**Biaxial strain in the (001) plane required for a given band gap of HfTiO4 (C2)**

This memo describes a search for the biaxial strain in the (001) plane at which HfTiO4 (C2) has a band gap of 2.61 eV, with a tolerance of 0.01 eV. The calculations use optB88-vdW in SIESTA 5.4.2. Calculations are available only at the following settings: -1, 0, +1 and +2 %.

An initial run is made at +1 % and gives 2.53 eV.
Since the result falls short of the target and the direction is not yet known, a further run is made at -1 %, giving 2.42 eV.
From a straight line through the previous two points, the target should be reached at roughly +2.5 %. The next run, at +2 %, gives 2.61 eV.
This satisfies the tolerance, and the search is concluded.